### Matching a target maximum gap near the Fermi level within a set of oxygen-doped crystals that contain nitrogen

The task is to pick, from 11 oxygen-doped crystals that contain nitrogen, a crystal whose maximum gap near the Fermi level is 0.44 eV, within 0.10 eV. The maximum gap near the Fermi level is computed with PBEsol in GPAW, one candidate after another. The table below lists the distance to the site's neighbours of each candidate, as known from earlier calculations.

```
candidate  crystal structure                     defect  mean distance to neighbours (Å)
Ge3Sn3N8                  R3  O-doped, cell of 28 atoms                            2.036
BN               zinc blende  O-doped, cell of 54 atoms                            1.652
Zr3Si3N8                  R3  O-doped, cell of 28 atoms                            1.993
AlN                rock salt  O-doped, cell of 32 atoms                            2.098
Ge3N4                 P6_3/m  O-doped, cell of 28 atoms                            1.930
Si2GeN4               P2_1/m  O-doped, cell of 28 atoms                            1.894
Si3N4                  I-43d  O-doped, cell of 28 atoms                            1.827
SrSi6N8                 Imm2  O-doped, cell of 30 atoms                            1.690
ScInN2                P4/mmm  O-doped, cell of 32 atoms                            2.333
Ge5SnN8                 R-3m  O-doped, cell of 28 atoms                            2.110
Si3Ge3N8                  Pm  O-doped, cell of 28 atoms                            1.882
```

In oxygen-doped crystals that contain nitrogen, the distance to the site's neighbours and maximum gap near the Fermi level have tended to move in opposite directions in earlier results: a larger distance to the site's neighbours mostly means a smaller maximum gap near the Fermi level. That guides the search.

First up is O-doped Si2GeN4, and its maximum gap near the Fermi level is 1.94 eV. Too high, so the next choice is O-doped AlN, whose distance to the site's neighbours is larger at 2.098 Å. The result is 4.19 eV. The result for O-doped AlN moved away from the target, against the rule of thumb, so the distance to the site's neighbours is not the only thing that matters here. Since the result is too high, I moved to a crystal with a larger distance to the site's neighbours, namely O-doped ScInN2 (2.333 Å), which gives 0.43 eV. So this is the one, and the search ends after three runs.